The goal is a maximum zone-centre phonon frequency without LO shift of 259 cm⁻¹, with a tolerance of 20 cm⁻¹, among 12 crystals of space group C2/m. We work through them one by one with r2SCAN calculations in the unnamed plane-wave code.

Earlier calculations give us the mean nearest-neighbour distance for each candidate. They are collected here:

| candidate | mean nearest-neighbour distance (Å) |
|---|---|
| Sr2Nb2O7 | 1.9632 |
| BaW2S6 | 2.4176 |
| K2WO4 | 2.0365 |
| Ga2O3 | 1.8621 |
| Li3Ag5O4 | 1.9127 |
| Sc5In2N7 | 2.2328 |
| ThZr2O6 | 2.0675 |
| Mg5Zn2O7 | 2.0944 |
| SiSn3O8 | 1.8974 |
| NaLi2Bi3S6 | 2.7685 |
| MgZnO2 | 2.1078 |
| Mg2Nb2O7 | 1.8870 |

Earlier results for crystals of space group C2/m show that those with a larger mean nearest-neighbour distance mostly have a lower maximum zone-centre phonon frequency without LO shift. That gives us a way to choose the next candidate.

First we calculate Li3Ag5O4. The result is 864 cm⁻¹. Since that's too high, we look for a larger mean nearest-neighbour distance. For NaLi2Bi3S6 the mean nearest-neighbour distance is 2.7685 Å, and the result is 263 cm⁻¹. That meets the target of 259 cm⁻¹ within the tolerance, so this crystal is the answer. The search took two runs.